Finding the pressure that gives CsGeI2Br (Pmmm) the wanted lattice parameter c

Let's find which pressure brings the lattice parameter c of CsGeI2Br (Pmmm) to 8.212 Å, within 0.010 Å. The calculations use PBE in GPAW 26.7.0. The set of possible runs is limited to 0, 0.5, 1 and 2 GPa.

So first we try 1 GPa. That gives 8.055 Å. The current value is too low. It is known that pressure usually shortens the lattice parameters. Following that, the next setting is 0.5 GPa, with a result of 8.123 Å. A linear estimate from the last two points puts the target near −0.15 GPa. So we go to 0 GPa, the closest available setting, and get 8.206 Å. That is within the tolerance, so the search ends here, after three runs.